Calculations with PBEsol in VASP are used to find the biaxial strain in the (001) plane that brings the volume per atom of TiVFe2 (P4/mmm) to 11.88 Å³ within 0.02 Å³. Only the following settings can be evaluated: -1, 0, +1 and +2 %.

At +1 %, the initial run gives 12.00 Å³. With the result too high, the next setting is chosen on the side indicated by physics: stretching a crystal usually gives it more volume. The run at 0 % returns 11.88 Å³. This meets the tolerance, and the search is complete after two runs.